This section searches for the pressure that gives Al (fcc) a density of 2.85 g/cm³, within 0.01 g/cm³, using PBEsol in Quantum ESPRESSO 7.5. In this workflow the setting can take the values 0, 2.5, 5 and 10 GPa and nothing in between.

At 0 GPa, the first calculation gives 2.77 g/cm³. The next run uses 5 GPa. It was chosen because the value so far is too low and because pressure raises the density. The result is 2.92 g/cm³. From a straight line through the last two points, the target should lie near 2.7 GPa. The nearest setting we can use is 2.5 GPa, and it gives 2.85 g/cm³. The result is within the tolerance, which ends the search.

Here is the full list of runs, kept in the same order as they were made.

| pressure (GPa) | density (g/cm³) |
|---|---|
| 0 | 2.77 |
| 5 | 2.92 |
| 2.5 | 2.85 |